The target is a transverse speed of sound of 2.9 km/s, with a tolerance of 0.1 km/s. The candidates are 12 crystals of space group Pmm2. The transverse speed of sound comes from MACE-MPA-0 calculations in MACE 0.3.16, one crystal at a time. Earlier calculations give the volume per atom of each candidate. They are listed below.

\begin{tabular}{lr}
\hline
candidate & volume per atom (Å³) \\
\hline
AgPt2IrMo4 & 15.416 \\
Fe5Ni4AgPt2 & 12.858 \\
Ni3Ir & 11.963 \\
Mg2CdPb & 24.348 \\
TiTa2NbSi8 & 14.607 \\
PtIrWMo & 15.102 \\
ZrTaAl12WMo & 15.361 \\
InCuSeS & 23.599 \\
GaIn3P4 & 25.232 \\
GaIn3SbAs3 & 29.729 \\
Ni3Cu3Sn2 & 13.595 \\
TiMoN2 & 9.824 \\
\hline
\end{tabular}

Within crystals of space group Pmm2, the transverse speed of sound is mostly lower where the volume per atom is larger. Earlier results show this trend. It guides which candidate comes next.

1. First candidate: Ni3Cu3Sn2, with a transverse speed of sound of 2.3 km/s.
2. The value falls short. Moving to a smaller volume per atom, the next candidate is TiMoN2 (9.824 Å³). It gives 4.5 km/s.
3. The last two points, joined by a straight line, reach the target near a volume per atom of 12.567 Å³. Fe5Ni4AgPt2 is the nearest candidate left (12.858 Å³). It gives 2.7 km/s.
4. A linear estimate from the last two results gives a volume per atom of about 12.521 Å³. The closest remaining candidate is Ni3Ir, at 11.963 Å³. The result is 2.8 km/s.

That is close enough to 2.9 km/s. This crystal is the one looked for.